# Search over biaxial strain in the (0001) plane for a set band gap of NiCl2 (R-3m)

The question is which biaxial strain in the (0001) plane brings the band gap of NiCl2 (R-3m) to 3.864 eV, within 0.010 eV. Calculations with B3LYP in VASP 6.6.1 answer it. The structures were relaxed beforehand with PBE+D3(BJ). The set of possible settings is limited to -4.5, -3, -1.5 and 0 %.

At 0 %, the first result is 3.886 eV. The first setting lay at the edge of the range. The resulting value was too high. The search could only continue in one direction. It continued with -1.5 %. The value there is 3.825 eV. The search ends without a match. The target of 3.864 eV lies between the results for -1.5 % and 0 %. Both results fall outside the tolerance. 0 % comes closest, with 3.886 eV. Linear interpolation puts the target at about -0.5 %.